Using HSE06 in VASP, we look for the biaxial strain in the (0001) plane at which the minimum direct gap of MgSiO3 (R-3) equals 8.21 eV to within 0.03 eV. The crystal structures had been relaxed with PBE before these calculations. We can run the calculation at -3, -2, -1 and 0 %, and at no other setting.

We start at 0 % and obtain 7.68 eV. Since the first run, at the very edge of the range, fell short of the target, the search could only move one way. The run at -2 % followed and returned 8.09 eV. A linear estimate from the last two runs puts the target near -2.6 %. We run at -3 %, the closest setting available, and get 8.22 eV. This is within the tolerance, so the search ends here.